Calculations with PET-MAD-S 1.6 in UPET 0.3.1 are used to find the pressure that brings the lattice parameter c of HfB2 (P6/mmm) to 3.4413 Å, within 0.0020 Å. Calculations are available only at the following settings: 0, 2.5, 5, 7.5 and 10 GPa.

The run at 0 GPa comes first and gives 3.4758 Å. The value so far is too high. Since pressure usually shortens the lattice parameters, the next run uses 2.5 GPa, which gives 3.4629 Å. A linear estimate from the last two runs points to about 6.7 GPa. The closest setting available is 7.5 GPa, which gives 3.4401 Å. This is within the tolerance, which ends the search after three runs.